Search over biaxial strain in the (100) plane for a target strain normal to the plane in AlWMo2 (P2/m)

The task is to find the biaxial strain in the (100) plane at which the strain normal to the plane of AlWMo2 (P2/m) reaches -1.0 %, within 0.1 %, using PET-OMat-S calculations in UPET. Runs are possible at -1.6, -0.8, +0.8 and +1.6 % only, so the answer has to be one of these settings.

The first run, at +1.6 %, gives -1.2 %.

It is known that a crystal that is stretched in a plane usually gets thinner across it. With the current value too low, this points to +0.8 %, and the result there is -0.6 %.

Between +0.8 % and +1.6 %, two neighbouring settings, the result passes through -1.0 %, but neither one lies within the tolerance. The nearest result is -1.2 % for +1.6 %. A straight line between them would reach the target at roughly +1.33 %.